To find the biaxial strain in the (11-20) plane for which the minimum direct gap of NaS (P6_3/mmc) is 1.05 eV (within 0.01 eV), I ran a series of PBE+D3 calculations in CP2K. Only -3, -1.5, 0 and +3 % can be used as settings.

At 0 %, the first calculation yields 1.21 eV. The value is too high. Since one run alone does not indicate the direction, I tried -3 % next and obtained 1.24 eV. The change went the wrong way. Turning to the other side, at +3 %, gives 1.05 eV. This is within the tolerance of the target, so I stopped the search here.